# Screening of crystals of three elements for a target density

It is to be found which of 14 crystals of three elements reaches a density of 7.1 g/cm³ to within 0.2 g/cm³. For this, PBEsol calculations in the unnamed plane-wave code are run on one candidate at a time.

For all candidates, the mean atomic mass is known in advance. The values are given in the following table.

```
candidate          mean atomic mass (u)
TaNbSi (Fmmm)                       101
TaAlO4 (I4_1/amd)                    45
Cs2PbSe3 (Cmcm)                     118
YGaO3 (P6_3cm)                       41
Nb4V2C3 (P-3m1)                      57
Ti3Co4Ag (R-3m)                      61
MgZrO3 (Imma)                        33
TaCu2W (Heusler)                    123
Mn3Co2Ni (P4/mmm)                    57
Cu2PdH2 (I4/mmm)                     47
Zn2HgSe3 (P1)                        95
BaZrSe3 (Pnma)                       93
Li2FeO2 (Immm)                       20
NbVN2 (Cmc2_1)                       43
```

Earlier results for crystals of three elements show that those with a higher mean atomic mass mostly have a higher density. This trend is used to guide the choice of candidates.

1. A first calculation was made for Nb4V2C3, giving 7.4 g/cm³.
2. That is too high, so the next candidate should have a lower mean atomic mass: Cu2PdH2, with a mean atomic mass of 47 u. It gives 9.1 g/cm³.
3. The result for Cu2PdH2 moved away from the target, against the rule of thumb, so the mean atomic mass is evidently not all that counts. The search was continued. Since the result was too high, MgZrO3 was chosen next for its lower mean atomic mass of 33 u. A value of 4.6 g/cm³ was obtained.
4. A straight line through the last two results puts the target at a mean atomic mass of about 41 u. Of the remaining candidates, YGaO3 comes nearest (41 u), and it gave 5.6 g/cm³.
5. The value is too low. The search moves to a higher mean atomic mass. For TaAlO4, with 45 u, the result is 7.1 g/cm³.

With this result, the crystal sought is identified, and the search is stopped.